Among 11 crystals of space group Cmmm, one with a minimum direct gap of 2.94 eV (tolerance 0.10 eV) is wanted. Candidates are calculated singly with r2SCAN in VASP 6.6.1. The formation energy of each candidate is known from earlier calculations:

<table>
<tr><th>candidate</th><th>formation energy (eV/atom)</th></tr>
<tr><td>HfSiO4</td><td>−3.2241</td></tr>
<tr><td>KLiTa2O6</td><td>−2.8778</td></tr>
<tr><td>La2YTaO7</td><td>−3.6389</td></tr>
<tr><td>Sr2Cl2O</td><td>−2.7494</td></tr>
<tr><td>Sr3ZrTi2O9</td><td>−3.5167</td></tr>
<tr><td>Zn2GeO4</td><td>−1.6766</td></tr>
<tr><td>Ba2Cl2O</td><td>−2.8066</td></tr>
<tr><td>Zn2PbO4</td><td>−1.3534</td></tr>
<tr><td>MgZn3O4</td><td>−1.9289</td></tr>
<tr><td>Ca2Cl2O</td><td>−2.7068</td></tr>
<tr><td>NbInO4</td><td>−2.5005</td></tr>
</table>

Among crystals of space group Cmmm, a higher formation energy has mostly gone with a smaller minimum direct gap in earlier results. The search uses this to pick candidates.

Starting with HfSiO4, we obtain a minimum direct gap of 2.46 eV.

Below the target, so the search turns to a lower formation energy. Sr3ZrTi2O9, at −3.5167 eV/atom, yields 2.87 eV.

This is the crystal the search was looking for.